The aim is to find, among 9 crystals that contain cadmium, one with an entropy at 298 K of 29 J/(K·mol of atoms), within 1 J/(K·mol of atoms). Candidates are calculated one after another with r2SCAN in VASP.

The mean nearest-neighbour distance of each candidate is known from earlier calculations:

| candidate | mean nearest-neighbour distance (Å) |
|---|---|
| Ca3CdF8 (Pm-3m) | 2.354 |
| CaCd3F8 (Pm-3m) | 2.345 |
| CdSO4 (Cmcm) | 1.606 |
| CdF2 (fluorite) | 2.340 |
| CdSiAsP (I2_12_12_1) | 2.367 |
| CaCdF4 (P4/mmm) | 2.349 |
| CdTe (zinc blende) | 2.840 |
| Cd2TeSe (I-42d) | 2.711 |
| CdO (P4_2/mnm) | 2.173 |

The search relies on a trend seen in earlier results for crystals that contain cadmium. Those with a larger mean nearest-neighbour distance mostly have a higher entropy at 298 K. The first calculation, for CaCd3F8, gives 26 J/(K·mol of atoms). Since the value is too low, Ca3CdF8 is chosen next for its larger mean nearest-neighbour distance, 2.354 Å. It gives 23 J/(K·mol of atoms). The rule of thumb fails for Ca3CdF8, whose result moved away from the target. The mean nearest-neighbour distance is only part of the picture. The search goes on. Since the value is too low, Cd2TeSe is chosen next for its larger mean nearest-neighbour distance, 2.711 Å. It gives 46 J/(K·mol of atoms). A straight line through the last two results reaches the target at a mean nearest-neighbour distance near 2.447 Å. Next is CdSiAsP, closest at 2.367 Å, which gives 30 J/(K·mol of atoms). That matches the target of 29 J/(K·mol of atoms), so this is the crystal sought. The search stops here.